### La2AlFeO6 (P4/mmm): the pressure needed for a wanted density

Using PET-OMat-S in UPET, I look for the pressure at which La2AlFeO6 (P4/mmm) reaches a density of 6.933 g/cm³, within 0.020 g/cm³. Available settings: 0, 3, 6 and 12 GPa. Calculations at other settings are not possible.

My first run is at 3 GPa. It gives 6.825 g/cm³.
My current result is too low, and pressure raises the density. I therefore chose 6 GPa and obtained 6.937 g/cm³.
It matches the target of 6.933 g/cm³ within the tolerance. Search complete.
Between the runs, an interpolation puts the exact value of 6.933 g/cm³ at about 5.89 GPa.